The question is which pressure brings the band gap of SiO2 (Cc) to 5.615 eV, within 0.020 eV. It is answered with PBEsol in VASP. Values are available at 0, 2, 4 and 6 GPa. Other settings have no entries.

At 2 GPa, the first run gives 5.752 eV. This is too high. One run does not show which way to go, so a second run is made at 6 GPa. It gives 5.903 eV. Drawing a straight line through the last two results puts the target near -1.6 GPa. The closest setting we can use is 0 GPa. The result is 5.602 eV. This matches the target of 5.615 eV within the tolerance. The search stops after three runs.